**Finding the biaxial strain in the (0001) plane at which Cd3HgSe2S2 (P3m1) has the desired density**

This search concerns Cd3HgSe2S2 (P3m1): which biaxial strain in the (0001) plane brings its density to 5.980 g/cm³, within 0.009 g/cm³? Each run is a calculation with PBEsol in VASP 6.6.1. Calculations are possible at -1, 0, +1 and +2 % and at no other settings.

The initial run at +1 % gives a value of 5.853 g/cm³.

The value obtained is too low. Physically, stretching a crystal usually lowers its density. The search accordingly proceeds to 0 %, with a result of 5.916 g/cm³.

A straight line through the last two runs reaches the target at about -1.0 %. The nearest setting available is -1 %, which gives 5.981 g/cm³.

This agrees with the target of 5.980 g/cm³ within the tolerance. The search stops.